## Search among crystals that contain thallium for a specified elastic constant C12

To find which of 12 crystals that contain thallium reaches an elastic constant C12 of 113.08 GPa (within 5.00 GPa), candidates were run one by one with PET-OMat-S in UPET.

For each candidate, the formation energy is already known from earlier calculations:

```json
[
  {"candidate": "Sc2TlBi3", "structure": "P-6m2", "formation energy (eV/atom)": -0.2560},
  {"candidate": "MgTl2C2", "structure": "P-3m1", "formation energy (eV/atom)": 1.2550},
  {"candidate": "TlIr2Si2", "structure": "P-3m1", "formation energy (eV/atom)": 0.0156},
  {"candidate": "K2InTl", "structure": "F-43m", "formation energy (eV/atom)": -0.0629},
  {"candidate": "Lu3TlC", "structure": "Pm-3m", "formation energy (eV/atom)": -0.5530},
  {"candidate": "ZnTlPt2", "structure": "P4/mmm", "formation energy (eV/atom)": -0.1935},
  {"candidate": "Tl3BrCl2", "structure": "P-6m2", "formation energy (eV/atom)": -1.0916},
  {"candidate": "TlCo3N", "structure": "Pm-3m", "formation energy (eV/atom)": 0.1411},
  {"candidate": "Tl2GeTe", "structure": "I-42d", "formation energy (eV/atom)": 0.0498},
  {"candidate": "TaTlPt", "structure": "half-Heusler", "formation energy (eV/atom)": -0.0560},
  {"candidate": "LaTlSe2", "structure": "R-3m", "formation energy (eV/atom)": -1.4622},
  {"candidate": "Nb6InTl", "structure": "Pm-3", "formation energy (eV/atom)": 0.1086}
]
```

Within crystals that contain thallium, the formation energy and the elastic constant C12 have tended to rise together: those with a higher formation energy mostly have a higher elastic constant C12. This informs the choice.

The first candidate is LaTlSe2, and its elastic constant C12 comes out as 19.90 GPa. Next, ZnTlPt2, picked for its higher formation energy of -0.1935 eV/atom because the last value was too low. It returns 88.45 GPa. Drawing a straight line through the last two points places the target near a formation energy of 0.2623 eV/atom. TlCo3N (0.1411 eV/atom) is nearest among those left and gives 129.24 GPa. Linear estimate from the last two results: a formation energy of about 0.0085 eV/atom. The closest candidate left is TlIr2Si2, at 0.0156 eV/atom, which yields 128.13 GPa. The value is above target. A lower formation energy should help, so K2InTl (formation energy -0.0629 eV/atom) was run next and gives 10.51 GPa. The value is below target. A higher formation energy should help, so TaTlPt (formation energy -0.0560 eV/atom) was run next and gives 116.55 GPa. Since this crystal fits, the search stops after six runs.